Strain along [0001] under uniaxial stress required for a given volume per atom of ZnS (P6_3mc)

At what strain along [0001] under uniaxial stress does the volume per atom of ZnS (P6_3mc) equal 19.81 Å³ to within 0.01 Å³? This is determined by Stillinger-Weber calculations in LAMMPS. Calculations are available only at the following settings: -1.5, -0.75, 0, +0.75 and +1.5 %.

At 0 % the calculation yields 19.75 Å³.

It is known that stretching a crystal usually gives it more volume. With the present value too low, the next run uses +0.75 % and gives 19.79 Å³.

The previous step did not go far enough, so the setting is moved on in the same direction, to +1.5 %. This gives 19.85 Å³.

The search ends without a setting within the tolerance. The neighbouring settings +0.75 % and +1.5 % give results on either side of 19.81 Å³. The nearest result is that of +0.75 %, 19.79 Å³. A straight line between the two results gives the target at approximately +1.00 %.